Search over strain along [001] under uniaxial stress for the target transverse strain of Ba3Ti2SnO9 (P4/mmm)

The goal is the strain along [001] under uniaxial stress that brings the transverse strain of Ba3Ti2SnO9 (P4/mmm) to -0.23 %, with a tolerance of 0.05 %. The runs use rigid-ion Morse in LAMMPS 22 Jul 2025. Only the settings -1.6, -0.8, +0.8 and +1.6 % are available for runs.

The first run, at -1.6 %, gives 0.56 %. The current result is too high, and a crystal that is stretched in one direction usually shrinks across it. The next run therefore uses -0.8 % and yields 0.27 %.

A linear estimate from the last two runs puts the target near +0.58 %. We run at +0.8 %, the closest available setting, and obtain -0.26 %. The target of -0.23 % is met within the tolerance, so no further run is needed.